## Finding the biaxial strain in the (010) plane at which GaSiGeO6 (P2) reaches a given volume per atom

The question is this. At which biaxial strain in the (010) plane does the volume per atom of GaSiGeO6 (P2) reach 16.58 Å³, within 0.01 Å³? Calculations with MACE-MPA-0 in MACE 0.3.16 will answer it. The choice of setting is limited. A run can be made at -1.5, -0.75, 0, +0.75 and +1.5 % only.

A first calculation at +1.5 % yields 16.75 Å³. The current value is too high. We recall that stretching a crystal usually gives it more volume. This points to 0 % as the next setting, and the calculation gives 16.65 Å³. A straight line through the two latest results suggests about -1.05 %. Since -0.75 % is the nearest setting, we run there. It gives 16.58 Å³. This lies within the tolerance of the target, so the search ends.